The task is to find, among 9 crystals of space group P2, one whose volume per atom is 10.66 Å³ to within 0.10 Å³. Each candidate is calculated in turn with AM05 in SIESTA. We already know the mean atomic mass of all candidates:

```
candidate    mean atomic mass (u)
W5Mo3                         151
Zr2TiMoSi8                     46
Hf2TiMoSi8                     60
PdPtTe2Se2                    119
ZrHfTiMoSi8                    53
YScTa2O8                       52
ZrTi3O8                        30
ZrHfTi2O8                      41
Hf2Ti2CN                       80
```

Earlier calculations on crystals of space group P2 show that the volume per atom mostly increases with the mean atomic mass. This rule, which we apply only to crystals of space group P2, guides the choice.

1. The first candidate is ZrHfTi2O8, and its volume per atom comes out as 12.74 Å³.
2. The result is above the target. The next candidate should have a lower mean atomic mass, so we take ZrTi3O8 (30 u) and obtain 10.70 Å³.

Since this crystal meets the target, the search is finished after two runs.